Here I look among 13 crystals that contain magnesium for one with an effective hole mass of 0.59 mₑ within 0.08 mₑ, calculating each candidate in turn with PBEsol in VASP. From earlier calculations, the candidates have the following band gaps.

| candidate | structure | band gap (eV) |
|---|---|---|
| Mg2ZnCdHg2Te6 | Pmm2 | 0.62 |
| MgZn3Te2SeS | Pm | 0.96 |
| MgZn4O5 | R3m | 0.90 |
| MgZnCdHgS4 | P3 | 1.05 |
| MgZn5S6 | P3m1 | 2.15 |
| Mg2Zn2Te2SeS | Pm | 1.09 |
| Mg6P3BrCl2 | R32 | 1.01 |
| Mg2ZnCdW4O16 | C2 | 3.10 |
| Mg2Zn4GaIn3O12 | Pm | 0.71 |
| Mg3Ge2O7 | Cmc2_1 | 3.15 |
| MgZn2CdO4 | Amm2 | 0.66 |
| CsMg4P3 | P4/mmm | 1.27 |
| MgZn5TeSe3S2 | Pm | 0.77 |

I choose using a trend from earlier results for crystals that contain magnesium: where the band gap is larger, the effective hole mass is mostly larger as well.

1. I begin with MgZn2CdO4 and get an effective hole mass of 0.47 mₑ.
2. To bring the value up I need a larger band gap, so I calculate MgZn5TeSe3S2 (0.77 eV) and find 0.31 mₑ.
3. Contrary to the rule of thumb, MgZn5TeSe3S2 brings me further from the target. I note that the band gap is not all that counts and carry on. Since that falls short, I pick Mg6P3BrCl2, with the larger band gap of 1.01 eV. Its result is 0.61 mₑ.

This crystal meets the requirement, and the search ends.